We look for a crystal among 11 crystals that contain potassium whose band gap is 2.7 eV, within 0.2 eV. The band gap is calculated with LDA, using FLEUR, for one candidate after the other. The structures used here come from an earlier relaxation with PBEsol, not with the method of the present calculations.

We already have the mean atomic mass for all candidates, as listed below.

| candidate | structure | mean atomic mass (u) |
|---|---|---|
| KLiF2 | P4/mmm | 21.01 |
| K2Li2SeS | Imma | 33.85 |
| KAg3 | Cu3Au type | 90.68 |
| KLi3F4 | Pm-3m | 16.99 |
| KSnF3 | cubic perovskite | 42.96 |
| K3BaSe2I | P4/mmm | 77.07 |
| KNiF3 | cubic perovskite | 30.96 |
| KGaHg2 | F-43m | 127.50 |
| KLaTe2 | R-3m | 108.30 |
| KH | rock salt | 20.05 |
| KLaHfTiO6 | Pm | 50.04 |

In earlier results for crystals that contain potassium, the mean atomic mass and the band gap mostly move in opposite directions, so a higher mean atomic mass points to a smaller band gap. This guides the choice.

1. The first candidate is KSnF3, with a band gap of 1.5 eV.
2. Too low. The next choice is KH, with a lower mean atomic mass of 20.05 u, and it yields 3.1 eV.
3. The linear estimate from the last two results is a mean atomic mass of about 25.78 u. The closest remaining candidate is KLiF2, with 21.01 u, and it yields 5.5 eV.
4. The result for KLiF2 moved away from the target, against the rule of thumb. So the mean atomic mass is not all that counts. The search goes on. Since the result is above the target, we look for a higher mean atomic mass. K2Li2SeS, at 33.85 u, gives 2.7 eV.

With a result this close to 2.7 eV, this crystal is the answer, found after four runs.